Among 8 crystals that contain nitrogen, we look for one whose minimum direct gap is 2.70 eV, give or take 0.06 eV, using r2SCANh in the unnamed code to calculate one candidate after another. Before these calculations, the crystal structures were relaxed with r2SCAN.

The following table lists the known mean atomic mass of each candidate.

```json
[
  {"candidate": "ScIn5N6 (P3m1)", "mean atomic mass (u)": 59},
  {"candidate": "YIn4N5 (C2/m)", "mean atomic mass (u)": 62},
  {"candidate": "InAlN2 (P-4m2)", "mean atomic mass (u)": 42},
  {"candidate": "ScGa5N6 (P3m1)", "mean atomic mass (u)": 40},
  {"candidate": "YAl4N5 (C2/m)", "mean atomic mass (u)": 27},
  {"candidate": "YGa4N5 (C2/m)", "mean atomic mass (u)": 44},
  {"candidate": "Zr3Ge3N8 (R-3m)", "mean atomic mass (u)": 43},
  {"candidate": "YSc4N5 (C2/m)", "mean atomic mass (u)": 34}
]
```

Earlier results for crystals that contain nitrogen show that those with a higher mean atomic mass mostly have a smaller minimum direct gap. This guides the choice of the next candidate. We begin with ScGa5N6. Its minimum direct gap comes out as 3.17 eV. The result is too high. Aiming lower, we pick a candidate with a higher mean atomic mass, namely YGa4N5 with 44 u, and obtain 2.71 eV. This is the crystal the search was looking for, found after two runs.